Exercise: choosing among crystals of space group Pmn2_1 by lattice parameter a

Exercise: which of 9 crystals of space group Pmn2_1 has a lattice parameter a of 3.275 Å, within 0.020 Å? The lattice parameter a is calculated with WC in GPAW 26.7.0, one candidate at a time.

The table below lists the mean atomic mass of each candidate, known in advance.

```
candidate  mean atomic mass (u)
MgZnO2                     30.4
RuTeSe                    102.5
CdPbSe2                   119.4
Cd2SeS                     84.0
CdPbS2                     95.9
CdPbTe2                   143.7
Cd2TeS                     96.1
FeTeSe                     87.5
OsTeSe                    132.3
```

For crystals of space group Pmn2_1, earlier results show that those with a higher mean atomic mass mostly have a larger lattice parameter a, so the choice follows mean atomic mass.

The search begins with CdPbS2, giving 3.871 Å. To bring the value down, we choose a lower mean atomic mass. Cd2SeS has 84.0 u and gives 4.205 Å. The value for Cd2SeS is further off than before, against the rule of thumb. Mean atomic mass is not all that matters, and the search continues. Since the value is too high, MgZnO2 follows, its mean atomic mass being lower at 30.4 u. It yields 3.268 Å. This is the one looked for. It agrees with 3.275 Å within the tolerance.